## A target band gap among crystals that contain indium

One of 15 crystals that contain indium is to be found whose band gap is 0.83 eV, to within 0.08 eV. r2SCAN+rVV10 calculations in VASP 6.6.1 treat one candidate at a time. The crystal structures were relaxed beforehand with r2SCAN. The table lists the known mean atomic mass of each candidate.

| candidate | mean atomic mass (u) |
|---|---|
| GaInCdS4 (P222) | 60.74 |
| Al2In3Sb5 (Imm2) | 100.72 |
| AlIn3AsN3 (Pm) | 61.05 |
| Sc5InN6 (C2/m) | 35.30 |
| Al2InB3Sb6 (Cm) | 77.65 |
| Al2GaIn2N5 (I-4m2) | 42.34 |
| InCuAu2 (Heusler) | 143.08 |
| In2CdGeO6 (P-6m2) | 51.07 |
| In2CdSnO6 (P-6m2) | 55.68 |
| GaIn5N6 (P3m1) | 60.66 |
| Al2In2BN5 (I-4m2) | 36.44 |
| AlInPO5 (P1) | 31.60 |
| Ga2In2Sb3As (Pm) | 101.16 |
| In8SbAs6P (Cm) | 95.05 |
| In8AsP7 (Cm) | 75.64 |

In earlier results for crystals that contain indium, mean atomic masses and band gaps mostly move in opposite directions. A higher mean atomic mass thus suggests a smaller band gap.

First candidate: Al2In3Sb5, with 0.68 eV.

Since the value is too low, the next candidate has a lower mean atomic mass: In8SbAs6P, with 95.05 u. Result: 0.00 eV.

Against the rule of thumb, the result for In8SbAs6P lies further from the target. Mean atomic mass alone does not decide the outcome, and the search goes on. To raise the result, the next crystal has a lower mean atomic mass: In8AsP7, 75.64 u, giving 0.87 eV.

With this result the target 0.83 eV is met, and this crystal is the answer.